**Finding the strain along [001] under uniaxial stress that gives Pt2Ge3 (Pnma) a chosen mean nearest-neighbour distance**

The aim here is to find the strain along [001] under uniaxial stress that gives Pt2Ge3 (Pnma) a mean nearest-neighbour distance of 2.513 Å, within 0.001 Å. All runs use r2SCAN, in VASP 6.6.1. The available runs are limited to 0, +0.8, +1.6 and +2.4 %.

The first run, at 0 %, gives 2.502 Å. The next run uses +1.6 % and gives 2.509 Å. This choice follows from the last result, which was too low, and from the fact that stretching a crystal usually moves its atoms apart.

By a linear estimate from the last two runs, the target lies at about +2.51 %. The next run is at +2.4 %, the closest setting. It gives 2.513 Å. That is within the tolerance, so no further run is needed.